Using r2SCAN in VASP, I looked for the share of Br replaced by I at which the mean nearest-neighbour distance of CsPbBr3 (Pnma) equals 3.23 Å to within 0.01 Å. The settings available to me were limited to 0, 33.3, 50, 75 and 100 %.

At 100 %, the result is 3.34 Å.
At the edge of the available range, the first setting gives a value above the target. The search is thus restricted to one side. Setting 75 % is tried next and yields 3.29 Å.
Drawing a straight line through the last two results, I expect the target near 45 %. I ran the closest available setting, 50 %, and got 3.23 Å.
This is within the tolerance, so the search is over.